## Biaxial strain in the (0001) plane as a control of the minimum optical phonon frequency in NiSb (NiAs type)

Using PBEsol in VASP 6.6.1, we search for the biaxial strain in the (0001) plane at which NiSb (NiAs type) has a minimum optical phonon frequency of 133.8 cm⁻¹, to within 1.0 cm⁻¹. Calculations are available only at -1, 0, +1 and +2 %.

The calculation at +2 %, the starting point, gives 119.4 cm⁻¹.

At the extreme setting the first result was too low, which leaves settings on one side only. The next run, at 0 %, gave 133.7 cm⁻¹.

With this, the search for 133.8 cm⁻¹ is complete after two runs.